# Which of the crystals that contain nitrogen reaches the wanted band gap

The question here is which of 9 crystals that contain nitrogen has a band gap of 0.9 eV, within 0.1 eV. The band gap is calculated for one candidate at a time with PBE in SIESTA 5.4.2. The geometries entering the workflow had already been relaxed using LDA, not the method of the property calculations. Already known for every candidate, the mean atomic mass is given in the following table.

\begin{tabular}{lrr}
\hline
candidate & structure & mean atomic mass (u) \\
\hline
ScAlN2 & R-3m & 25.0 \\
Hf2NbCr2N5 & R3m & 62.4 \\
Zr2SN2 & P6\_3/mmc & 48.5 \\
ZrTiN2 & R-3m & 41.8 \\
Si5GeN8 & Pm & 23.2 \\
Sc3AlIn2N6 & C2/m & 39.6 \\
Sc2InN3 & C2/m & 41.1 \\
HfTi3AlN3 & P-3m1 & 48.9 \\
GaB2PN2 & P3m1 & 25.1 \\
\hline
\end{tabular}

In earlier results for crystals that contain nitrogen, crystals whose mean atomic mass is higher mostly have a band gap that is smaller, which serves as a guide for the selection.

Beginning with Si5GeN8, the workflow obtains a band gap of 4.1 eV. Since the result lies above the target, a crystal with a higher mean atomic mass is taken next: Hf2NbCr2N5, at 62.4 u, which gives 0.0 eV. The result falls short of the target, so the search moves to Zr2SN2, whose mean atomic mass of 48.5 u is lower. It gives 0.5 eV. From the last two points, a linear estimate suggests a mean atomic mass of roughly 37.4 u. The candidate nearest to this is Sc3AlIn2N6, with 39.6 u, and its result is 0.9 eV. Since the result lies within the tolerance around the target of 0.9 eV, this crystal is the one sought, and the search is complete.